The question here is which of 11 crystals that contain oxygen has a bulk modulus of 185.55 GPa, within 6.00 GPa. The bulk modulus is calculated with PBEsol in CP2K 2026.2, one candidate at a time.

Here is the formation energy of each candidate, as known from earlier calculations:

| candidate | structure | formation energy (eV/atom) |
|---|---|---|
| BaTaAsO2 | P4/mmm | −1.886 |
| Sr3ZnO | Pm-3m | −1.095 |
| ZrGeO4 | Cmmm | −2.477 |
| Ca4S3O | Pm-3m | −2.248 |
| ScInO3 | P3m1 | −2.498 |
| KLaTi2O6 | P4/mmm | −3.143 |
| HfGeO4 | P2_1/c | −2.599 |
| WO3 | P4/nmm | −2.262 |
| Ca2SiGeO6 | Fm-3m | −2.574 |
| TiSiO4 | F222 | −2.835 |
| KBaNbPbO6 | F-43m | −2.164 |

Among crystals that contain oxygen, a higher formation energy has mostly gone with a lower bulk modulus in earlier results. That helped decide which candidate to try.

1. The first calculation, for HfGeO4, gave 209.95 GPa.
2. Since the result is above the target, I moved to a higher formation energy and took ZrGeO4 (−2.477 eV/atom), which gave 208.43 GPa.
3. The result lies above the target. The next candidate was WO3, with a higher formation energy of −2.262 eV/atom, and it gave 184.61 GPa.

Since that is close enough to 185.55 GPa, this crystal is the one the search was meant to find, and the search ends after three runs.